We search 12 crystals of four elements for a volume per atom of 13.980 Å³. The tolerance is 0.600 Å³. Candidates are calculated one after the other with r2SCAN in the unnamed plane-wave code. Below, each candidate appears with its known mean atomic mass.

```
candidate    structure  mean atomic mass (u)
Si4Ge3CO16          C2                    25
Zr2As3S12N          Pm                    45
LiTaInP3          Ama2                    66
InCuSeS             Pm                    72
LiCuIBr           P3m1                    69
Ba2NbAlO6       P4/mmm                    49
Co2Ni2Si7Ge       Fmm2                    42
AlBPN             Pmm2                    21
ZrTiGe2O8         Immm                    34
Ti2TaSi4Ge2       C222                    59
Pb8Te4Se3S      I4/mmm                   152
Ti2SiGeO8         Immm                    27
```

For crystals of four elements, mean atomic mass and volume per atom mostly rise together in earlier results. A higher mean atomic mass therefore suggests a larger volume per atom.

We start with Ti2SiGeO8. It gives 9.482 Å³. Below the target, the search moves to a higher mean atomic mass and takes Ba2NbAlO6 (49 u). This gives 12.873 Å³. By a straight line through the last two points, the target lies near a mean atomic mass of 56 u. We take Ti2TaSi4Ge2, with 59 u, and obtain 14.698 Å³. The search found no matching crystal. Judging by the results and the guiding rule, the wanted mean atomic mass lies between 49 u and 59 u. The untried candidates all fall outside these limits. Of the computed crystals, Ti2TaSi4Ge2 came nearest, at 14.698 Å³.